The search covers 13 films that contain selenium and seeks a maximum atomic spin moment of 1.09 μB, within 0.10 μB. Each step is one PBEsol calculation in the unnamed code. The mean nearest-neighbour distance of each candidate is known from earlier calculations and listed below.

| candidate | crystal structure | film | mean nearest-neighbour distance (Å) |
|---|---|---|---|
| CeYAg2Se4(100) | C2/m | 12.3 Å | 2.7049 |
| Ba2CoAg2Se2O2(100) | I4/mmm | 4.0 Å | 2.3441 |
| Ti2Ru2SeO7(010) | – | 13 Å, Se at the surface | 1.9400 |
| Ba2TiMnSe6(10-10) | P-3m1 | 12.0 Å | 2.6134 |
| Ca3V3Se2O7(100) | – | 8 Å, Se at the surface | 1.9949 |
| LiGdSe2(11-20) | R-3m | 4.1 Å | 2.5526 |
| Ti3SeO5(110) | – | 10 Å, Se at the surface | 1.9798 |
| ZrVSe4(010) | Pc | 12.6 Å | 2.5102 |
| Ba3IrSeO5(010) | – | 12 Å, Se at the surface | 2.1810 |
| BaFe2Se3(001) | Pnma | 4.5 Å | 2.4730 |
| NaCrSe2(11-20) | R-3m | 3.7 Å | 2.5169 |
| Ti9Se4O14(110) | – | 12 Å, Se at the surface | 1.9566 |
| HfVSe4(001) | P2_1/c | 11.9 Å | 2.4282 |

Guide: among films that contain selenium, earlier results link a larger mean nearest-neighbour distance with a larger maximum atomic spin moment in most cases. The search starts with Ti9Se4O14(110), which gives 0.13 μB. The value falls short of the target, so the choice moves to a larger mean nearest-neighbour distance. Ba3IrSeO5(010) (2.1810 Å) gives 1.08 μB. This is the crystal sought, and the search stops here after two runs.